At which biaxial strain in the (010) plane does the band gap of Ga3As2P (Cc) reach 0.470 eV, within 0.020 eV? Calculations with PBEsol in GPAW answer this. Relaxation of the structures was done earlier, with r2SCAN. Only the values 0, +0.75, +1.5 and +2.25 % can be sampled in the calculations.

We start at 0 %. The result is 0.898 eV. Run one used the outermost setting, and the value came out too high. The remaining settings are all on one side. The search moved to +1.5 %. This run gave 0.624 eV.

The last two runs, joined by a straight line, point to about +2.34 %. At +2.25 %, the nearest available setting, the result is 0.475 eV. This value is close enough to the target. The search is complete after three runs.